Setting the volume per atom of Cu2GeSe3 (Imm2) through the choice of biaxial strain in the (001) plane

Using UPET with PET-OMat-S, we change the biaxial strain in the (001) plane for Cu2GeSe3 (Imm2) until its volume per atom lies within 0.02 Å³ of 22.27 Å³. Only -0.5, 0, +0.5 and +1 % are available as settings for the runs.

At 0 %, the first result is 22.32 Å³. The value so far is too high. Since stretching a crystal usually gives it more volume, the next setting is −0.5 %, which gives 22.24 Å³. No setting reaches the target 22.27 Å³ within the tolerance. The target lies between the results for the neighbouring settings −0.5 % and 0 %, and the closer one is −0.5 % with 22.24 Å³. Linear interpolation puts the target at about −0.31 %.